The aim is to find the pressure that gives SnTe (rock salt) a volume per atom of 29.870 Å³, to within 0.060 Å³. Runs with LDA in CP2K settle the question. Runs are available only at the following settings: 0, 0.5, 1, 1.5 and 2 GPa.

The search starts at 0 GPa, which gives 30.499 Å³. At this point the value is too high. We know that pressure lowers the volume per atom. Following that, the next choice is 0.5 GPa, and the result is 30.199 Å³.

The last two runs, joined by a straight line, give an estimate of about 1.05 GPa. The next run therefore goes to 1 GPa, the nearest available setting, giving 29.911 Å³. That is within the tolerance, so the search ends here.

All runs from this section are collected below, in the order in which they were made.

<table>
<tr><th>pressure (GPa)</th><th>volume per atom (Å³)</th></tr>
<tr><td>0</td><td>30.499</td></tr>
<tr><td>0.5</td><td>30.199</td></tr>
<tr><td>1</td><td>29.911</td></tr>
</table>